### The lattice parameter b of SiGe2C (Pmn2_1) as a function of share of Ge replaced by Sn

For SiGe2C (Pmn2_1), we want the share of Ge replaced by Sn at which its lattice parameter b equals 8.553 Å within 0.030 Å. Runs with r2SCAN in VASP 6.6.1 settle this. Calculations were possible only at 0, 37.5, 50, 87.5 and 100 %.

The search begins at 100 %, with a result of 9.085 Å. Because the starting setting was already at the edge of the range, a result that is too high leaves the search with only one direction to move in. Trying 50 % next gives 8.652 Å. The straight line through the last two points meets the target at roughly 39 %. At 37.5 %, the closest available setting, the result is 8.568 Å. Since the result now agrees with the target within the tolerance, no further runs are needed.